Search over share of Se replaced by S for LiIn2BiSe2 (I-4m2). Goal: lattice parameter a = 4.4457 Å within 0.0040 Å. Runs: PBEsol, VASP 6.6.1. Runs are available only at 0, 25, 50, 75 and 100 %.

Start at 50 %. Result: 4.3943 Å. Too low. One run does not show the direction, so a second run at 0 %: 4.4430 Å. The result is close enough to 4.4457 Å. Search ends.